**Adjusting the band gap of Ba2TiSnO6 (P4/mmm) by varying the biaxial strain in the (001) plane**

We look for the biaxial strain in the (001) plane that brings the band gap of Ba2TiSnO6 (P4/mmm) to 2.138 eV within 0.020 eV, calculating with revPBE in SIESTA. Lattice and atomic positions were taken from an earlier relaxation carried out with PBE. We can perform runs at -3, -2, -1 and 0 %, but at no other settings.

At 0 %, the starting point, the calculation gives 2.005 eV. At the outer end of the range, the first run fell short of the target. This leaves one direction open, and the protocol continues with -1 %. The value obtained there is 2.138 eV. This value satisfies the tolerance, so the protocol stops at this point.